I want the pressure at which the density of SiCO4 (Cmmm) reaches 3.783 g/cm³, within 0.008 g/cm³. I calculate it with PBE+D3(BJ) in Quantum ESPRESSO. My choice is limited to 0, 1, 2 and 3 GPa.

I begin with 2 GPa and get 3.833 g/cm³. Current result: too high. Because pressure raises the density, the next setting is 0 GPa. It gives 3.726 g/cm³. A straight line through the last two runs reaches the target at about 1.1 GPa. The nearest setting available is 1 GPa, which gives 3.782 g/cm³. That is within the tolerance, so I stop here.

I collect all runs in the table below, earliest first.

<table>
<tr><th>pressure (GPa)</th><th>density (g/cm³)</th></tr>
<tr><td>2</td><td>3.833</td></tr>
<tr><td>0</td><td>3.726</td></tr>
<tr><td>1</td><td>3.782</td></tr>
</table>